## Which of the crystals that contain yttrium has the wanted effective electron mass

We searched 11 crystals that contain yttrium for one with an effective electron mass of 0.22 mₑ, within 0.04 mₑ, computing the effective electron mass of each candidate in turn with PBE in VASP. The geometries used here come from earlier relaxations with PBEsol.

The table below lists the minimum direct gap of each candidate, as known from earlier calculations.

\begin{tabular}{lrr}
\hline
candidate & structure & minimum direct gap (eV) \\
\hline
LaYAl2O6 & R32 & 4.63 \\
Y2GaInO6 & P-6m2 & 2.71 \\
LaYAl2O6 & I-42m & 3.70 \\
YAlGa2N4 & Pm & 1.85 \\
YScAlN3 & I4mm & 0.51 \\
YSc2In2N5 & R-3m & 1.83 \\
YAlO3 & Imma & 4.43 \\
YScO3 & P3m1 & 4.08 \\
YSc2InN4 & I-4m2 & 0.75 \\
LaLuY2O6 & Pm & 4.17 \\
Y2ScInN4 & Cm & 1.35 \\
\hline
\end{tabular}

Among crystals that contain yttrium, a larger minimum direct gap has mostly gone with a larger effective electron mass in earlier results, and this guides which candidate to try.

For LaYAl2O6 (R32), the first candidate, the effective electron mass is 1.28 mₑ. Since the result is too high, we chose YScAlN3, whose minimum direct gap is smaller at 0.51 eV, and obtained 0.21 mₑ. YScAlN3 gives 0.21 mₑ, which meets the target of 0.22 mₑ after two runs.